## Dependence of the minimum direct gap of SiO2 (I4_1/amd) on strain along [001] under uniaxial stress

The question was at which strain along [001] under uniaxial stress the minimum direct gap of SiO2 (I4_1/amd) comes to 6.885 eV, within 0.020 eV. We answered it with PBEsol+D3(BJ) calculations in Quantum ESPRESSO. Structural relaxation was carried out earlier with a separate method, PBEsol. No setting other than -2, -1, 0, +1 and +2 % is accessible to the calculations.

The initial run at 0 % resulted in 6.778 eV. The result fell short of the target. A second run at +1 % was needed to see which way to move, and it gave 6.674 eV. The last two runs define a straight line that meets the target at roughly -1.0 %. The nearest setting we could use was -1 %, and it gave 6.881 eV. This meets the tolerance. In total, the search required three runs.